For Na2Li4HgPb (P4/mmm), the biaxial strain in the (001) plane is changed until the volume per atom comes to 21.093 Å³, within 0.030 Å³. Method: PBEsol. Program: GPAW 26.7.0. Runs are available only at -0.8, 0, +0.8 and +1.6 %.

The first run is at +0.8 %. It gives 20.872 Å³.

The value is too low, and stretching a crystal usually gives it more volume. So +1.6 % comes next. It gives 21.107 Å³.

This is within the tolerance. The search ends.

An interpolation between the runs puts exactly 21.093 Å³ at about +1.552 %.